To find which of 9 crystals that contain aluminium reaches a transverse speed of sound of 5.125 km/s within 0.100 km/s, we ran PBE calculations in GPAW, one candidate at a time.

We used the known mean atomic mass of the candidates, listed here.

```
candidate   structure  mean atomic mass (u)
AlRu        CsCl type                  64.0
AlGa2Sb2As       Imm2                  80.8
AlInCu2O4        C2/m                  41.6
Al2AsP           P3m1                  40.0
ZrAlB4           Pmmm                  26.9
AlF3        ReO3 type                  21.0
Ba2AlAs          Amm2                  94.1
Sc3AlGe         Pm-3m                  46.9
AlBSbAs          P3m1                  58.6
```

Earlier results had shown that, for crystals that contain aluminium, the mean atomic mass and transverse speed of sound mostly move in opposite directions, a higher mean atomic mass going with a lower transverse speed of sound. This informed the choice.

For AlInCu2O4, the first candidate, the result was 3.049 km/s. Since the result was too low, we chose AlF3, with a lower mean atomic mass (21.0 u). Its result was 5.156 km/s. It was within the tolerance, so this crystal was the one sought and the search stopped.